Finding a crystal with a given longitudinal speed of sound among crystals of space group P2

Here is a search problem. Which of these 12 crystals of space group P2 has a longitudinal speed of sound of 5.890 km/s to within 0.090 km/s? We answer it with MACE 0.3.16 at the MACE-MPA-0+D3(BJ) level, one candidate after another.

The table below lists the volume per atom of each candidate, known from earlier calculations.

| candidate | volume per atom (Å³) |
|---|---|
| In8As5P3 | 27.566 |
| K5NaSb2O8 | 16.066 |
| ScTa2InO8 | 12.034 |
| Y2TaSbO8 | 12.627 |
| La2TaNbO8 | 13.810 |
| TaNbAl2O8 | 10.217 |
| Hf2TiSnO8 | 13.379 |
| HfSi2SnO8 | 11.067 |
| LuScTa2O8 | 12.088 |
| YScTa2O8 | 12.325 |
| Y2TaNbO8 | 12.451 |
| K3Na3Sb2O8 | 14.809 |

Among crystals of space group P2, a larger volume per atom has mostly gone with a lower longitudinal speed of sound in earlier results, which tells us where to look.

1. We start with Y2TaNbO8, which gives 6.053 km/s.
2. Too high a result points to a larger volume per atom, and Hf2TiSnO8, at 13.379 Å³, is calculated next, yielding 5.857 km/s.

So this crystal is the one we were looking for.